## Target band gap of NaLiS2 (P6_3/mmc): scan over biaxial strain in the (0001) plane

The question was at which biaxial strain in the (0001) plane the band gap of NaLiS2 (P6_3/mmc) would come to 1.010 eV, with a tolerance of 0.009 eV. Calculations with PBE in GPAW 26.7.0 were used to answer it. The available settings were 0, +0.75, +1.5 and +2.25 %, and no runs were made at other values.

At 0 %, the first calculation gave 0.886 eV. The first result, obtained at the end of the available range, was too low. Only one direction was left to search, and +1.5 % was tried next. It gave 0.987 eV.

Since the last step had not gone far enough, the next run was at +2.25 %. The result was 1.032 eV. The search ended without a match. Between +1.5 % and +2.25 %, which are neighbours among the available settings, the result crossed 1.010 eV, yet neither value was close enough. Of the two, +2.25 % was closer with 1.032 eV. Interpolating linearly gave an estimate of about +1.88 %.

Below, the runs are listed in the order they were made.

| strain (%) | band gap (eV) |
|---|---|
| 0 | 0.886 |
| 1.5 | 0.987 |
| 2.25 | 1.032 |